The biaxial strain in the (001) plane at which La2AlCo2As (P4mm) reaches a target volume per atom

We look for the biaxial strain in the (001) plane at which the volume per atom of La2AlCo2As (P4mm) reaches 21.33 Å³ within 0.01 Å³, and answer this with PET-OMat-S calculations in UPET. The available settings are 0, +0.5, +1 and +1.5 %, and no others.

A first calculation at 0 % gives 21.28 Å³. The value so far is too low. Since stretching a crystal usually gives it more volume, the next run moves to +1 %, which gives 21.42 Å³. Drawing a straight line through the last two results, we expect the target at about +0.36 %. The nearest setting, +0.5 %, yields 21.34 Å³. This lies within the tolerance of the target, so the search ends.

The following table summarises all of these runs in the sequence in which they are carried out.

```
strain (%)  volume per atom (Å³)
0                          21.28
1                          21.42
0.5                        21.34
```